To identify the strain along [010] under uniaxial stress giving a transverse strain of −0.143 % (tolerance 0.030 %) for PtRhO4 (Cmmm), we performed MACE-MPA-0 calculations in MACE at several settings. Runs are available at -1.5, -0.75, +0.75 and +1.5 % and at no other settings.

We began at −1.5 %, which yields 0.256 %. Because a crystal that is stretched in one direction usually shrinks across it, a result that is too high points towards +0.75 %. The calculation at that setting gives −0.129 %. This meets the target within the tolerance, and the search is therefore complete.